Setting the static permittivity of PbI2 (CdI2 type) by biaxial strain in the (0001) plane

Objective: find the biaxial strain in the (0001) plane at which the static permittivity of PbI2 (CdI2 type) reaches 15.2, within 0.1. Method: PBE+D3(BJ) calculations in VASP. Only the settings -2.25, -1.5, -0.75 and 0 % can be run.

The first run, at 0 %, gives 16.6. The first run used an end setting of the range and the result was too high. Only settings on one side remain. The next run uses -1.5 %, which gives 15.6. A straight line through the last two runs reaches the target at about -2.10 %. The nearest available setting is -2.25 %, which gives 15.2. 15.2 at -2.25 % is within tolerance. The search is complete.